Which of 13 crystals that contain magnesium has a band gap of 2.79 eV, to within 0.10 eV? I answer it with PBE in SIESTA, one candidate after another. We already have the mean nearest-neighbour distance for every candidate from earlier calculations. They are:

<table>
<tr><th>candidate</th><th>mean nearest-neighbour distance (Å)</th></tr>
<tr><td>Mg2Pb (antifluorite)</td><td>3.0071</td></tr>
<tr><td>Mg4Te3Se (P-43m)</td><td>2.7215</td></tr>
<tr><td>La2MgO4 (I4/mmm)</td><td>2.1485</td></tr>
<tr><td>Mg4Te3Se (I-42m)</td><td>2.7106</td></tr>
<tr><td>Mg2AlTl (F-43m)</td><td>3.1196</td></tr>
<tr><td>Mg2SeS (Cm)</td><td>2.5200</td></tr>
<tr><td>SrMgSO (R3m)</td><td>2.5258</td></tr>
<tr><td>Mg3Sb2P4 (P-43m)</td><td>2.6745</td></tr>
<tr><td>SrMgFeH6 (F-43m)</td><td>1.7915</td></tr>
<tr><td>Mg2TiSnO6 (R3)</td><td>2.0004</td></tr>
<tr><td>Mg4CuAs3 (P-6m2)</td><td>2.6893</td></tr>
<tr><td>Mg2HgSn2S5 (I4/mmm)</td><td>2.6640</td></tr>
<tr><td>Mg2Zn (C2/c)</td><td>2.9210</td></tr>
</table>

For crystals that contain magnesium, earlier results show the band gap mostly falling as the mean nearest-neighbour distance rises. I use this to pick the next candidate.

First comes Mg2Pb. Its band gap is 0.00 eV. Too low, so I move to a smaller mean nearest-neighbour distance. La2MgO4 has 2.1485 Å and comes out at 2.54 eV. From the last two results, a straight line gives about 2.0640 Å for the mean nearest-neighbour distance. I take Mg2TiSnO6 (2.0004 Å), the nearest candidate left, and get 2.85 eV. This meets the target 2.79 eV within the tolerance, and the search ends with this crystal.